Search over 13 films with (100) faces for an ionisation energy of 7.661 eV, within 0.100 eV. Method: PBE. Program: CP2K. One candidate per run. Before these calculations, all structures had been relaxed with PBEsol.

Earlier calculations give the band gap of each candidate:

| candidate | crystal structure | film | band gap (eV) |
|---|---|---|---|
| TaBO4(100) | I4_1/amd | 9.3 Å | 3.044 |
| Bi2Se2O(100) | P4/nmm | 4.0 Å | 1.080 |
| ZrTiO4(100) | C2/m | 6.1 Å | 3.614 |
| ZrGeO4(100) | I-4m2 | 7.6 Å | 2.791 |
| CdPbSe2(100) | Pmn2_1 | 8.1 Å | 1.226 |
| BaHCl(100) | P4/nmm | 6.5 Å | 3.167 |
| SrCaTi2O6(100) | I-42m | 5.4 Å | 3.277 |
| Ga3As2P(100) | Imm2 | 3.9 Å | 1.661 |
| Pb5TeSe4(100) | C2/m | 6.3 Å | 0.527 |
| SiGe(100) | I-4m2 | 3.9 Å, H-capped | 2.093 |
| BaLiTeF(100) | P4/nmm | 6.7 Å | 1.610 |
| AlGaO3(100) | C2/m | 17.5 Å | 3.175 |
| LaTaSi2O8(100) | I-4m2 | 6.9 Å | 3.188 |

The choice follows a trend seen in earlier results for films with (100) faces. There, a larger band gap mostly means a higher ionisation energy.

Run 1 is BaLiTeF(100). Its ionisation energy comes out as 3.813 eV. Below the target. A larger band gap is needed, so ZrTiO4(100) comes next, with 3.614 eV. Its result is 7.681 eV. This is the one that was looked for, with the target of 7.661 eV met.